Out of 11 crystals of 5 elements, we want one whose band gap comes to 4.2 eV, with a tolerance of 0.2 eV. The band gap is computed with PBE0 in VASP, one candidate after another. Structure relaxation was done beforehand, using PBEsol.

We already know the mean atomic mass of all candidates. Here it is:

```
candidate	structure	mean atomic mass (u)
BaSrZrHfO6	Pmmm	59
Li4CuAgAu2O4	Fmm2	55
CsRbTlBiCl6	F-43m	84
Y2Sc6AlGaN10	P1	34
ZnHgSiSe2S2	P-4	74
Mg3CdSiSnO8	R3m	33
Zn2Cd2Hg2Se3S3	Pm	91
Al3In5Sb6AsP	Pm	93
SrLiHfBiO6	F-43m	58
Zn3CdHg2Te3Se3	P31m	111
CsRbYTlCl6	F-43m	72
```

Earlier results for crystals of 5 elements show that those with a higher mean atomic mass mostly have a smaller band gap. We use this to guide the choice.

Our first candidate, ZnHgSiSe2S2, gives a band gap of 2.8 eV. The value is below the target, so we go to a lower mean atomic mass. Li4CuAgAu2O4, with 55 u, gives 2.9 eV. Too low. We pick Y2Sc6AlGaN10, whose mean atomic mass is lower at 34 u, and obtain 2.1 eV. The result for Y2Sc6AlGaN10 breaks the rule of thumb, a reminder that the mean atomic mass is not the only factor. The search continues. Since the result is too low, the next candidate should have a lower mean atomic mass. We take Mg3CdSiSnO8 (33 u) and get 4.3 eV. Mg3CdSiSnO8 gives 4.3 eV, close enough to 4.2 eV, so we stop here after four runs.